Using PET-OMAD-S in UPET 0.3.1, we vary the pressure for SiC (R3m) until its basal-plane lattice thermal conductivity at 300 K comes to 715.63 W/(m K), within 10.00 W/(m K). We can run the calculations at 0, 5, 10 and 20 GPa, and at no other settings.

The search begins with a run at 0 GPa, which gives 437.69 W/(m K). Starting from an extreme setting gave a value that is too low. That leaves settings on one side only, and the next run, with 10 GPa, gives 581.63 W/(m K). A linear estimate from the last two runs puts the target near 19.3 GPa. We run at 20 GPa, the closest setting available, and get 720.41 W/(m K). This meets the target of 715.63 W/(m K) within the tolerance, so no further runs are needed. In total the search took three runs.